# Screening crystals that contain tellurium for a target effective electron mass

Among 9 crystals that contain tellurium, I look for one whose effective electron mass is 0.050 mₑ within 0.010 mₑ. Each candidate gets its own PBEsol calculation in Quantum ESPRESSO.

For each candidate, the band gap from earlier calculations is:

| candidate | structure | band gap (eV) |
|---|---|---|
| MgZnAl4Te8 | F-43m | 0.59 |
| ZnTe | P6_422 | 0.47 |
| NaGaTe2 | I-42d | 1.43 |
| Zn5CdTeSeS4 | Cm | 0.92 |
| Zn4CdTe5 | R3m | 0.90 |
| Cd5TeSe2S2 | I-4m2 | 0.39 |
| MgBe3Te4 | P-43m | 1.93 |
| Zn5TeSeS3 | C222 | 1.29 |
| Be2Cd2TeSe3 | P3m1 | 1.09 |

For crystals that contain tellurium, earlier results link a larger band gap to a larger effective electron mass in most cases. I pick candidates with this in mind. The search begins with Zn5CdTeSeS4. Its effective electron mass is 0.125 mₑ. That is too high, so I take a crystal with a smaller band gap next: Zn4CdTe5, whose band gap is 0.90 eV. It gives 0.077 mₑ. Too high, so I move to a smaller band gap and pick MgZnAl4Te8 (0.59 eV). The result is 0.611 mₑ. The result for MgZnAl4Te8 moved away from the target, against the rule of thumb, so the band gap is not all that counts. I continue the search. To lower the result, Cd5TeSe2S2 is tried, with a smaller band gap of 0.39 eV. It gives 0.057 mₑ. The result lies within the tolerance, so this crystal is the one sought.